### A search of crystals that contain antimony by transverse speed of sound

This section searches 15 crystals that contain antimony for one with a transverse speed of sound of 1.558 km/s. A deviation of 0.040 km/s is allowed. Each candidate is calculated separately with PET-OMAD-S in UPET. The mean atomic mass does not need to be calculated. The table lists it for every candidate.

| candidate | mean atomic mass (u) |
|---|---|
| Mg3Sb2 (P-3m1) | 63.3 |
| Al4SbAsN2 (P-42m) | 41.6 |
| Al4Sb3As (I-42m) | 68.5 |
| Ga3SbP2 (P3m1) | 65.5 |
| In5Sb2As3 (I-4m2) | 104.2 |
| Al4SbAsP2 (I-42m) | 45.8 |
| AlIn2Sb3 (I-4m2) | 103.7 |
| Ga3InSb4 (P-43m) | 101.4 |
| InB4Sb5 (R3m) | 76.7 |
| Al2SbP (R-3m) | 51.7 |
| NbFeSb (half-Heusler) | 90.2 |
| AuSbTeSe (R3m) | 131.3 |
| MgPdSb (half-Heusler) | 84.2 |
| GaIn3SbAs2P (Pm) | 89.6 |
| CoSb3 (Im-3) | 106.1 |

Earlier results for crystals that contain antimony show a trend. Those with a higher mean atomic mass mostly have a lower transverse speed of sound. We use this to guide the choice.

I started with InB4Sb5. The calculation gives 1.890 km/s.

The value lies above the target. A crystal with a higher mean atomic mass is therefore next. This is NbFeSb, at 90.2 u. The result is 2.850 km/s.

The result for NbFeSb moved away from the target, against the rule of thumb. So the mean atomic mass is not all that counts. The search continues. Since the value is too high, the search moves to a higher mean atomic mass. The next candidate is AuSbTeSe, with 131.3 u. It gives 1.579 km/s.

The target of 1.558 km/s is met within the tolerance. The search over crystals took three runs.